## Tuning the minimum direct gap of AlP (zinc blende) by biaxial strain in the (111) plane

The aim was to find the biaxial strain in the (111) plane at which the minimum direct gap of AlP (zinc blende) came to 2.720 eV, within 0.030 eV. The runs used PBEsol in VASP. Only a fixed set of settings was available for the simulations: 0, +1, +2 and +3 %.

At 0 %, the starting point, the result was 3.152 eV. Since the first run, at one end of the settings, had landed too high, the remaining candidates all lay on one side of it. The calculation at +1 % followed and returned 2.933 eV. The last two runs, joined by a straight line, pointed to roughly +2.0 %. At +2 %, the closest setting on offer, the result was 2.704 eV. This result fell within the tolerance, so no further runs were needed. In all, the search took three runs.

For reference, the runs appear below in the sequence in which they were performed.

```json
[
  {"strain (%)": 0, "minimum direct gap (eV)": 3.152},
  {"strain (%)": 1, "minimum direct gap (eV)": 2.933},
  {"strain (%)": 2, "minimum direct gap (eV)": 2.704}
]
```